# Screening crystals that contain lithium by effective hole mass

The task is to find, among 9 crystals that contain lithium, a crystal whose effective hole mass is 1.789 mₑ within 0.060 mₑ. The calculations use PBEsol in FLEUR. They are done one candidate at a time. The geometries come from an earlier relaxation with PBE. Earlier calculations give the band gap of each candidate. The table lists these values.

| candidate | band gap (eV) |
|---|---|
| Na3LiI4 (P-43m) | 3.734 |
| Li2Se (antifluorite) | 2.841 |
| LiCuCl2 (P4/mmm) | 0.363 |
| Li2TaNbO6 (R-3) | 2.768 |
| NaLi6BiO6 (R-3m) | 1.364 |
| LiPbI3 (cubic perovskite) | 1.344 |
| KLi7O4 (P-43m) | 3.765 |
| LiZnN (P-43m) | 0.715 |
| RbLi6BiO6 (R-3m) | 1.452 |

The trend holds within crystals that contain lithium. Earlier results link a larger band gap to a larger effective hole mass in most cases. So the band gap guides the choice.

The search begins with LiCuCl2, which gives 0.869 mₑ. The last result is too low. So the next candidate has a larger band gap: RbLi6BiO6, at 1.452 eV. It gives 1.635 mₑ. Too low. The next choice is Li2TaNbO6, whose band gap is larger, at 2.768 eV. Its result is 1.800 mₑ. That crystal meets the target of 1.789 mₑ. The search ends after three runs.